Determination of the share of Lu replaced by Sc at which LuMg (CsCl type) reaches a target density

Objective: find the share of Lu replaced by Sc at which the density of LuMg (CsCl type) reaches 2.639 g/cm³ within 0.200 g/cm³. Each run is an LDA calculation in GPAW 26.7.0. Runs are available only at the following settings: 0, 33.3, 66.7 and 100 %.

The first run is made at 66.7 % and gives 4.187 g/cm³.

Result too high. To establish the direction, the next run is at 0 %: 7.002 g/cm³.

Reversing direction, the run at 100 % gives 2.655 g/cm³.

This is within the tolerance, and the search ends.